This section shows how the pressure needed for a volume per atom of 20.541 Å³ in AlTlAs2 (P4/mmm) can be found by calculation. We accept a deviation of 0.090 Å³ and use r2SCAN in VASP 6.6.1. Only the settings 0, 1.5, 3 and 4.5 GPa are available for the calculations.

At 0 GPa, the calculated value is 22.476 Å³.
The current value is too high. From physics we expect the following: pressure lowers the volume per atom. Following this, we continue with 1.5 GPa and obtain 21.682 Å³.
Assuming a straight line through the two most recent points, we expect the target at about 3.7 GPa. The run at 3 GPa, the nearest available setting, gives 21.088 Å³.
A linear estimate from the last two runs places the target near 4.4 GPa. The closest setting we can use is 4.5 GPa, and there the result is 20.593 Å³.
The result meets the target of 20.541 Å³ within the tolerance, and no further runs are needed.